Worked exercise: from a list of 9 crystals of space group P-43m, identify one with a bulk modulus of 67 GPa, give or take 3 GPa. The calculations use PBE in VASP 6.6.1 and are done one by one. The following table lists the mean nearest-neighbour distance of the candidates, as found in earlier calculations.

\begin{tabular}{lr}
\hline
candidate & mean nearest-neighbour distance (Å) \\
\hline
Ge3As4 & 2.51 \\
Na3LiBr4 & 2.69 \\
Al4Sb3P & 2.54 \\
GeSn4C3 & 2.30 \\
Si7C & 2.14 \\
Al4SbP3 & 2.44 \\
Ge5C3 & 2.10 \\
Zr4Co4Sb3P & 2.58 \\
GaAl3As4 & 2.48 \\
\hline
\end{tabular}

We are guided by earlier results for crystals of space group P-43m: within this group, a larger mean nearest-neighbour distance mostly goes with a lower bulk modulus.

The first candidate is Na3LiBr4, whose bulk modulus comes out at 15 GPa.

The result is below the target. The next candidate should have a smaller mean nearest-neighbour distance, and Al4SbP3, at 2.44 Å, gives 72 GPa.

The straight line through the last pair of results reaches the target at a mean nearest-neighbour distance of about 2.46 Å. We therefore take GaAl3As4, whose mean nearest-neighbour distance is 2.48 Å, and find 66 GPa.

GaAl3As4 meets the target with 66 GPa, after three runs.